The goal is to find, among 9 crystals of space group Imm2, one with a formation energy of -0.283 eV/atom to within 0.020 eV/atom. We compute the formation energy candidate by candidate, using PBE+D4 in CP2K. Already known for each candidate is its mean atomic mass, shown below.

\begin{tabular}{lr}
\hline
candidate & mean atomic mass (u) \\
\hline
Ga3SbPN & 62.65 \\
Al4GaSb5 & 78.65 \\
In3SbPN & 85.20 \\
In3AsN2 & 74.57 \\
B4PN3 & 14.53 \\
AlGa2As2N & 55.05 \\
Al3SbPN & 41.28 \\
Ga3AsN2 & 52.02 \\
Al2GaAs3 & 58.08 \\
\hline
\end{tabular}

Here is what guides the choice: among crystals of space group Imm2, a higher mean atomic mass mostly goes with a higher formation energy, going by earlier results. Our first calculation is for Al3SbPN, which comes to -0.385 eV/atom. Below the target. Next is Ga3AsN2, whose mean atomic mass is higher at 52.02 u, giving -0.287 eV/atom. So the search ends at Ga3AsN2, with -0.287 eV/atom, after two runs.